**Locating the share of Ga replaced by Al at which Ga5Sb4As (Cm) attains a given formation energy**

A series of r2SCAN calculations in VASP was undertaken to establish the share of Ga replaced by Al at which the formation energy of Ga5Sb4As (Cm) lies within 0.0030 eV/atom of -0.3167 eV/atom. The runs are restricted to 0, 20, 60, 80 and 100 %, and no other settings are available.

The initial run was made at 0 % and produced -0.2612 eV/atom.
The first run used the setting at one end of the range, and its value came out too high. That leaves only the settings on one side, so 60 % is tried next. It gives -0.2867 eV/atom.
The last step went in the right direction but not far enough, so the next run was made further on, at 80 %. It gave -0.2921 eV/atom.
The direction of the last step was correct, but its size was not sufficient. Proceeding further to 100 % gave -0.3146 eV/atom.
The result is within the tolerance, so no further runs are required.